Screening of crystals of space group R-3m by mean nearest-neighbour distance

A mean nearest-neighbour distance of 2.778 Å, within 0.030 Å, is the target of this search among 11 crystals of space group R-3m. For each candidate, the mean nearest-neighbour distance is obtained from a separate MACE-MPA-0 calculation in MACE. Known values of the mean atomic mass for the candidates are collected in the table below.

```
candidate  mean atomic mass (u)
HfNb3O8                   48.77
Co3Rh                     69.93
Pb4SeS3                  125.49
Sc3S2                     39.80
LiDySe2                   81.85
SrSn2As2                  94.98
MgCdSe2                   73.66
Pt3Te4                   156.52
TiAlN2                    25.72
SiGe5N8                   35.95
VW                       117.39
```

In earlier results for crystals of space group R-3m, the mean nearest-neighbour distance is mostly larger when the mean atomic mass is higher. The selection of candidates is based on this.

A first calculation is made for LiDySe2, yielding 2.856 Å. The last result exceeds the target. A candidate with a lower mean atomic mass is therefore calculated: Co3Rh (69.93 u), which yields 2.500 Å. A linear estimate from the last two results places the target near a mean atomic mass of 79.24 u. The closest remaining candidate is MgCdSe2, at 73.66 u, which yields 2.796 Å. The search ends here, since this crystal reaches the target of 2.778 Å within the tolerance after three runs.